Finding the thickness of a film with (100) faces that gives SiO2 (rutile) a target ionisation energy

For SiO2 (rutile), the thickness of a film with (100) faces is varied until the ionisation energy reaches 8.57 eV within 0.02 eV. Each run is a PBE calculation in ABINIT. At present, the runs are limited to 4.2, 6.4, 8.5 and 10.6 Å.

First, at 8.5 Å: 8.63 eV. One run cannot show the direction, and this one came out too high. The next run, at 6.4 Å, gives 8.72 eV. That step moved away from the target. Going to the other side, the run at 10.6 Å gives 8.57 eV. This is within the tolerance, so the search ends here.

In the order in which they were made, the runs described above are as follows.

| thickness (Å) | ionisation energy (eV) |
|---|---|
| 8.5 | 8.63 |
| 6.4 | 8.72 |
| 10.6 | 8.57 |